The pressure at which the density of La2AlAs3 (P-6m2) reaches 5.55 g/cm³, within 0.01 g/cm³, was determined from PBE calculations performed with CP2K 2026.2. No runs are possible at settings other than 0, 0.5, 1, 1.5 and 2 GPa.

A value of 5.66 g/cm³ resulted from the initial run at 2 GPa. The value obtained so far was too high. Since pressure raises the density, the search moved to 1.5 GPa, which gave 5.62 g/cm³. A straight line through the last two runs reaches the target at about 0.62 GPa. The nearest available setting, 0.5 GPa, gave 5.53 g/cm³. The runs at 0.5 GPa and 1.5 GPa lie on either side of the target. An intermediate setting, 1 GPa, was therefore used, and 5.58 g/cm³ was obtained. No setting was found that meets the tolerance. The results for 0.5 GPa and 1 GPa, two neighbouring settings, lie on either side of 5.55 g/cm³. With 5.53 g/cm³, 0.5 GPa comes closest. Interpolating linearly between the two results gives an estimate of about 0.70 GPa.